Selecting from crystals that contain selenium by longitudinal speed of sound

Among 11 crystals that contain selenium, we look for one with a longitudinal speed of sound of 6.082 km/s, within 0.040 km/s. The longitudinal speed of sound is calculated with PBEsol in VASP for one candidate after another.

The volume per atom of each candidate is known from earlier calculations and is listed below.

| candidate | structure | volume per atom (Å³) |
|---|---|---|
| Mg4TeSe3 | P-43m | 27.839 |
| SrZrSeO2 | P4/mmm | 18.634 |
| SnPb4Se3S2 | R-3m | 26.887 |
| MgZnHg2Se4 | Pmm2 | 26.539 |
| Zn4Te3Se | P3m1 | 26.562 |
| ZnCdSe2 | Pmc2_1 | 25.180 |
| MgHg3Se2S2 | R3m | 26.479 |
| ZrSnSe4 | I-4 | 30.363 |
| SrLi4Se2I2 | P4/mmm | 27.469 |
| Mg3CdTeSeS2 | Pmm2 | 26.350 |
| MgZnSe2 | P3m1 | 24.255 |

Earlier results for crystals that contain selenium show that those with a larger volume per atom mostly have a lower longitudinal speed of sound. We use this to guide the choice. Our first candidate, ZnCdSe2, has a longitudinal speed of sound of 3.920 km/s. The value lies below the target. Moving to a smaller volume per atom, we calculate SrZrSeO2, whose volume per atom is 18.634 Å³, and get 6.079 km/s. This value is within the tolerance, so this crystal is the one we wanted.